Which of the crystals of two elements has the elastic constant C12 we are after?

The search is for one of 12 crystals of two elements with an elastic constant C12 of 135.64 GPa, give or take 5.00 GPa. Each candidate is calculated in turn with PBE in VASP 6.6.1. The table below collects the volume per atom of each candidate, taken from earlier calculations.

```
candidate            volume per atom (Å³)
NiCu (P4/mmm)                       11.35
Ni2Pd (CdI2 type)                   12.59
Gd2O3 (P-3m1)                       14.47
InCu3 (Cu3Au type)                  14.45
BeTe (zinc blende)                  22.76
CaPd2 (cubic Laves)                 19.32
Ti2Zn (I4/mmm)                      16.32
Cu5W (P6_322)                       12.79
YO (rock salt)                      14.01
Sn3As4 (P-43m)                      28.86
B6Sb (R-3m)                         10.41
TiO2 (P4_2/mnm)                     10.68
```

Earlier results for crystals of two elements offer a useful guide: those with a larger volume per atom mostly have a lower elastic constant C12.

We start with CaPd2, which comes out at 74.90 GPa.

Since the value falls short, we look for a smaller volume per atom and choose Ni2Pd, with 12.59 Å³. Its result is 132.73 GPa.

This crystal fits the target of 135.64 GPa, and the search ends here.